**Finding a crystal with a given work function among films that contain cadmium**

Here the question is which of 14 films that contain cadmium reaches a work function of 3.411 eV within 0.050 eV, answered by calculating one candidate at a time with PBEsol in the unnamed code.

Listed below is the mean nearest-neighbour distance for each candidate, as known from earlier calculations.

| candidate | crystal structure | film | mean nearest-neighbour distance (Å) |
|---|---|---|---|
| Mg3Cd3Sn2(0001) | – | 10 Å, Cd at the surface | 3.1052 |
| Th2Cd3Ag3(0001) | – | 10 Å, Ag at the surface | 2.9326 |
| Zn2CdRu(100) | – | 7 Å, Cd at the surface | 2.5896 |
| Cd5HgO6(010) | C2/m | 15.0 Å | 2.2914 |
| Zn2CdCu2AgPt2(110) | – | 9 Å, Cd at the surface | 2.5919 |
| ThCd2(11-20) | P6/mmm | 12.6 Å | 3.0305 |
| Li5Cd2(110) | – | 11 Å, Cd at the surface | 2.8433 |
| Cd3Ag5Au(110) | – | 12 Å, Cd at the surface | 2.8639 |
| Nb5Zn6Cd9(111) | – | 12 Å, Zn at the surface | 2.8363 |
| RbCd4As3(11-20) | R-3m | 6.7 Å | 2.7599 |
| Cd3SeS2(11-20) | P-3m1 | 5.8 Å | 2.6721 |
| GdCd(110) | CsCl type | 5.3 Å | 3.1370 |
| CdCoO2(10-10) | R-3m | 5.3 Å | 1.9928 |
| ThLa2Cd6(11-20) | – | 8 Å, La at the surface | 3.0259 |

In earlier results for films that contain cadmium, a larger mean nearest-neighbour distance usually came with a smaller work function. Candidates were selected with this in mind.

The first candidate is ThCd2(11-20), with a calculated work function of 4.001 eV. The value lies above the target. The search therefore moves to GdCd(110), whose mean nearest-neighbour distance of 3.1370 Å is larger, and obtains 3.413 eV. Hence this crystal is the one being looked for, and no further candidates need to be examined.